# Searching crystals of space group C2/m for a given minimum direct gap

This section searches 9 crystals of space group C2/m for a minimum direct gap of 0.488 eV, with a tolerance of 0.100 eV. We compute the minimum direct gap of one candidate after another with PBE+D3(BJ) in CP2K. Before these calculations, we relax the crystal structures with PBE. Each candidate comes with a known mean atomic mass, listed here.

| candidate | mean atomic mass (u) |
|---|---|
| Mg2As2O7 | 28.2 |
| AgAu3S2 | 127.1 |
| Mg2ZnO3 | 27.0 |
| RbAu3S2 | 123.4 |
| Ag2IBr | 105.6 |
| Ga2O3 | 37.5 |
| Li2Al3AgO6 | 24.9 |
| Na4CuAuP2 | 51.8 |
| AlGaCu2O4 | 36.0 |

The choice of the next candidate follows a trend seen in earlier results for crystals of space group C2/m: a higher mean atomic mass mostly comes with a smaller minimum direct gap. For Mg2As2O7, our first candidate, the calculation yields 2.932 eV. The value lies above the target. We therefore choose AgAu3S2, with a higher mean atomic mass of 127.1 u, and obtain 0.515 eV. AgAu3S2 reaches 0.488 eV within the tolerance, at 0.515 eV. This ends the search.